For AlAs (zinc blende), we search for the strain along [110] under uniaxial stress that gives a lattice thermal conductivity at 300 K of 63.87 W/(m K) within 0.04 W/(m K). The calculations use PET-OMAD-S in UPET. The available settings are -3.6, -2.4, -1.2 and 0 %, and no others.

At 0 %, the first run yields 64.51 W/(m K).
A first result above the target at the outermost setting leaves only one direction open. The search therefore turns to −1.2 % and finds 63.90 W/(m K).
The result meets the target within the tolerance, and the search stops after two runs.